Among 11 crystals of three elements, I looked for one with a minimum direct gap of 0.72 eV to within 0.10 eV, running r2SCAN in VASP 6.6.1 on one candidate after the other. The following list gives the mean atomic mass of each candidate, known in advance.

| candidate | structure | mean atomic mass (u) |
|---|---|---|
| Zr3SiO8 | Pmmm | 35.8 |
| Ca3V2O8 | C2/m | 26.9 |
| CaSnO3 | R3m | 41.4 |
| GeSnO4 | P2_1/c | 42.6 |
| Al4Sb3P | R3m | 63.0 |
| KMgSb | P4/nmm | 61.7 |
| SnSeS | R3m | 76.6 |
| Zr2TiO6 | I4/mmm | 36.3 |
| ZnSnO2 | I4mm | 54.0 |
| Ga3AlN4 | Amm2 | 36.5 |
| Ag3AsS4 | I-42m | 65.8 |

Among crystals of three elements, a higher mean atomic mass has mostly gone with a smaller minimum direct gap in earlier results, so the next candidate is chosen accordingly. Starting with Zr3SiO8, the calculated minimum direct gap is 1.90 eV. That is too high, so the next pick has a higher mean atomic mass: ZnSnO2, with 54.0 u. It gives 1.66 eV. Too high. The next candidate is Ag3AsS4, whose mean atomic mass is higher at 65.8 u, and it gives 0.80 eV. The value is acceptably close to 0.72 eV, which makes this crystal the answer.